### Matching a required minimum optical phonon frequency within crystals of space group I4_1/a

The minimum optical phonon frequency is to be calculated, candidate by candidate, for 10 crystals of space group I4_1/a until one matches 53.0 cm⁻¹ within 5.0 cm⁻¹. All runs use r2SCAN in the unnamed plane-wave code.

Below, each candidate is given with its mean nearest-neighbour distance from prior calculations.

```
candidate  mean nearest-neighbour distance (Å)
SrMoO4                                  1.9086
SrWO4                                   1.9178
ZrGeO4                                  1.8329
HfGeSe4                                 2.4790
LaNbS4                                  2.4057
Li4HN                                   1.9396
HfGeO4                                  1.8306
LaNbSe4                                 2.5288
TiGeO4                                  1.8065
YVO4                                    1.8272
```

Earlier results for crystals of space group I4_1/a show that a larger mean nearest-neighbour distance mostly goes with a lower minimum optical phonon frequency, which guides the choice of candidates.

The search begins with SrWO4. Its calculated minimum optical phonon frequency is 75.0 cm⁻¹. Since the value lies above the target, we choose Li4HN, a crystal with a larger mean nearest-neighbour distance (1.9396 Å). It returns 172.7 cm⁻¹. Li4HN departs from the rule of thumb, as its result lies further from the target. Factors beyond mean nearest-neighbour distance play a role. To lower the result, the search moves to a larger mean nearest-neighbour distance with LaNbSe4 (2.5288 Å), which gives 35.3 cm⁻¹. From a straight line through the latest two points, the target corresponds to a mean nearest-neighbour distance of about 2.4529 Å. We calculate HfGeSe4 (2.4790 Å), the closest match, and obtain 56.0 cm⁻¹. This crystal meets the target of 53.0 cm⁻¹ within the tolerance, so the search stops here.